One candidate at a time, r2SCAN+rVV10 calculations in the unnamed plane-wave code give the volume per atom of 11 crystals of space group R-3m, with the aim of reaching 15.6 Å³ within 0.8 Å³.

The following table lists the candidates and their mean atomic masses, which are already known.

| candidate | mean atomic mass (u) |
|---|---|
| GePb3Se4 | 126 |
| PdRuO2 | 60 |
| PdRhO2 | 60 |
| HfPd3 | 124 |
| HfS2 | 81 |
| GeBi2Te4 | 143 |
| Nb2Cr3Mo | 73 |
| MnBr2 | 72 |
| CuPdSi4 | 47 |
| Ba2N | 96 |
| In4Te3 | 120 |

The search is guided by earlier results for crystals of space group R-3m, in which those with a higher mean atomic mass mostly also have a larger volume per atom.

Starting with In4Te3, the calculation gives 30.0 Å³. This is too high, so a crystal with a lower mean atomic mass is next: MnBr2, whose mean atomic mass is 72 u. It gives 26.5 Å³. With the value too high, a candidate with a lower mean atomic mass follows. CuPdSi4, whose mean atomic mass is 47 u, gives 15.2 Å³. The crystal therefore meets the condition, and no further candidates need to be checked.